Finding the biaxial strain in the (010) plane that gives Mg3Zn5O8 (Imm2) a chosen minimum direct gap

The aim is to find the biaxial strain in the (010) plane that gives Mg3Zn5O8 (Imm2) a minimum direct gap of 1.59 eV, to within 0.01 eV. Runs with PBE in VASP settle the question. Runs are available only at the following settings: -0.75, 0, +0.75 and +1.5 %.

The first calculation is done at 0 % and comes out at 1.65 eV. Since the result lies above the target and one run says nothing about the trend, a second run is made at +1.5 %. It yields 1.54 eV. Drawing a straight line through the last two results puts the target near +0.82 %. The closest setting on offer is +0.75 %, and it gives 1.60 eV. That is within the tolerance of the target, so the search ends after three runs in total.